**Identifying a crystal with a target band gap among crystals of space group I-4**

We sought, among 10 crystals of space group I-4, a crystal with a band gap of 5.11 eV to within 0.30 eV. Candidates were calculated one after another with G0W0@PBE using VASP 6.6.1. All structures used here were relaxed beforehand with PBEsol. The following table gives the known mean atomic mass of each candidate.

<table>
<tr><th>candidate</th><th>mean atomic mass (u)</th></tr>
<tr><td>GeSnSe4</td><td>84.54</td></tr>
<tr><td>VBO4</td><td>20.96</td></tr>
<tr><td>BPO4</td><td>17.63</td></tr>
<tr><td>BeSO4</td><td>17.51</td></tr>
<tr><td>TiSiO4</td><td>23.32</td></tr>
<tr><td>BeSeO4</td><td>25.33</td></tr>
<tr><td>Na2SbPN4</td><td>31.84</td></tr>
<tr><td>BAsO4</td><td>24.95</td></tr>
<tr><td>BeTeO4</td><td>33.43</td></tr>
<tr><td>SiGeO4</td><td>27.45</td></tr>
</table>

Among crystals of space group I-4, a higher mean atomic mass has mostly been found together with a smaller band gap in earlier results, and the selection of candidates was guided accordingly.

For TiSiO4, the first candidate, the calculation yields 7.10 eV. Since the result is too high, BeTeO4, whose mean atomic mass is higher at 33.43 u, was calculated next, giving 5.33 eV. This crystal thus satisfies the target of 5.11 eV within the tolerance and is the one sought.